At what pressure does the change in volume per atom of ZnAu2GeS4 (I-42m) reach -6.4 %, to within 0.2 %? This question is addressed here by calculations with PBEsol in GPAW. The set of settings at which calculations were possible is limited to 1.5, 3, 4.5 and 6 GPa.

The first calculation, at 4.5 GPa, gives -5.0 %. As the value is too high and the direction of change is not yet known, a further calculation is performed at 1.5 GPa. It gives -1.8 %. On a linear estimate from the last two points, the target should be reached at roughly 5.8 GPa. At 6 GPa, the nearest setting available, the calculation gives -6.5 %. The target is thus reached within the tolerance, and the search ends here.